## Tuning the band gap of TiGeO4 (F-43m) by pressure

To find the pressure that brings the band gap of TiGeO4 (F-43m) to 5.02 eV (within 0.02 eV), a series of r2SCAN calculations was run in VASP 6.6.1. Only the following settings can be checked: 0, 1.5, 3, 4.5 and 6 GPa.

First, at 0 GPa: 4.85 eV.

Run one was made at the end of the range and returned too low a value. That leaves settings on one side only. 1.5 GPa comes next and gives 4.94 eV.

The next setting comes from a straight line through the last two runs, which hits the target at roughly 2.8 GPa. Nearest available is 3 GPa, with 5.02 eV.

This lies within tolerance of the target of 5.02 eV, and the search ends after three runs.